The aim is to find the biaxial strain in the (0001) plane at which the mean nearest-neighbour distance of ZrHf2Se6 (P-3m1) equals 2.666 Å to within 0.002 Å. I use PET-OMat-S+D3(BJ) calculations carried out with UPET. Only the settings -2.4, -1.2, 0, +1.2 and +2.4 % could be computed, so the answer has to be chosen from among them.

A first calculation at 0 % results in 2.674 Å. At this point my result was too high. It is known that stretching a crystal usually moves its atoms apart, so the next setting I chose was -1.2 %, and it yielded 2.666 Å. The result agrees with 2.666 Å within the tolerance, which concluded the search. In total I made two runs.